### Search over strain along [010] under uniaxial stress for a target volume per atom in PtIrSi2 (Pmn2_1)

For PtIrSi2 (Pmn2_1), the strain along [010] under uniaxial stress was sought at which the volume per atom equals 14.86 Å³ to within 0.01 Å³, using UPET with PET-OMat-S. Only the settings -2.25, -1.5, -0.75 and 0 % can be used for the runs.

An initial calculation at 0 % resulted in 14.88 Å³.

Because stretching a crystal usually gives it more volume, a result that is too high indicates on which side the next setting lies. -0.75 % was therefore run, giving 14.82 Å³. Neither -0.75 % nor 0 % gives a result within the tolerance of the target, although 14.86 Å³ lies between the two. No further settings are available between them. The best result is 14.88 Å³, obtained with 0 %, and the target corresponds to about -0.25 % on a straight line between the two results.